In this example we wanted to know at which shear strain between [001] and [100] the mean nearest-neighbour distance of TiCu (P4/nmm) reached 2.5508 Å, within 0.0010 Å. We answered this with PBEsol calculations in VASP. We restricted ourselves to 0, +0.75, +1.5 and +2.25 %, because no calculations could be carried out at any other setting.

We began with a run at 0 %, which gave 2.5655 Å. We had started at one end of the range, and the result there was already too high. Because no setting lay further out on that side, the search could only continue in the other direction. The next run used +0.75 % and returned 2.5584 Å. From the last two points, a straight line gave about +1.55 % for the target. The nearest available setting was +1.5 %. It gave 2.5513 Å. The value lay within the tolerance, and the search was complete after three runs.

For reference, every run from the steps above is collected here in the order it was carried out.

| strain (%) | mean nearest-neighbour distance (Å) |
|---|---|
| 0 | 2.5655 |
| 0.75 | 2.5584 |
| 1.5 | 2.5513 |